The volume per atom of In2SeS (P-3m1) as a function of biaxial strain in the (0001) plane

The aim is to find the biaxial strain in the (0001) plane that brings the volume per atom of In2SeS (P-3m1) to 25.85 Å³ within 0.09 Å³, using PBE+D3(BJ) calculations performed in GPAW. The available runs are restricted to the settings -4.5, -3, -1.5 and 0 %.

The initial run is made at 0 % and gives 27.62 Å³. The last value was too high. Because stretching a crystal usually gives it more volume, the search continued at −3 %, where the value is 26.50 Å³. From the last two runs, a linear estimate puts the target at approximately −4.7 %. The next run is therefore at −4.5 %, the nearest setting available, and gives 25.90 Å³. The value is within the tolerance of the target, so the search stops here, after three runs in total.

The runs described above are listed below in the order in which they were performed.

```
strain (%)  volume per atom (Å³)
0                          27.62
−3                         26.50
−4.5                       25.90
```